The task is to pick from 13 crystals of space group Cm one whose band gap is 0.417 eV, to within 0.060 eV. I run PBE calculations in GPAW 26.7.0 for one candidate after another.

Earlier calculations give the formation energy of each candidate, as listed below.

```
candidate       formation energy (eV/atom)
MgCdSn3Se5                          -0.574
Al3Ga3Bi2Sb3As                      -0.133
Al2InBi2As                          -0.080
ZnCd3S4                             -0.686
Ge5SnTe4Se2                         -0.164
AlGa6Sb7                            -0.173
ZrHfSi8C10                          -0.118
In2GeSnO7                           -1.541
Ca2Mg4Bi3As                         -0.633
Al8Sb3As5                           -0.338
AlGa3In2Sb6                         -0.143
MgZn2GeO4                           -1.562
TaNbS5                              -0.703
```

In earlier results for crystals of space group Cm, the band gap is mostly smaller when the formation energy is higher. This tells me which candidate to try. For Al3Ga3Bi2Sb3As, my first candidate, I obtain 0.000 eV. Too low. I move to a lower formation energy and choose MgCdSn3Se5 (-0.574 eV/atom), which gives 0.377 eV. That matches the target of 0.417 eV within the tolerance, so I stop here.